Control of the density of CuAuSn2 (Pnnm) by strain along [010] under uniaxial stress

This search seeks the strain along [010] under uniaxial stress at which the density of CuAuSn2 (Pnnm) equals 9.507 g/cm³ within 0.005 g/cm³, computed with MACE-MPA-0 in MACE 0.3.16. Calculations are available only at -2, -1, 0, +1 and +2 %.

The first run, at 0 %, gives 9.533 g/cm³. The value is too high. Since stretching a crystal usually lowers its density, the next setting is +1 %, which gives 9.510 g/cm³. With this result within tolerance, the search for 9.507 g/cm³ ends.